The target is a lattice parameter c of 5.66 Å for NaSc2AgTe4 (P4/mmm), with a tolerance of 0.02 Å. Runs with PET-MAD-S 1.6 in UPET are made at different values of the share of Te replaced by Se until it is met. Calculations are available only at 0, 25, 50, 75 and 100 %.

A first run at 50 % gives 5.82 Å. This value is too high. One run does not show which way to move, so a second run is made at 25 %. It gives 5.84 Å. The direction of the last step was wrong. The search turns to 75 %, which yields 5.65 Å. With this value the target is reached within the tolerance. The search is complete.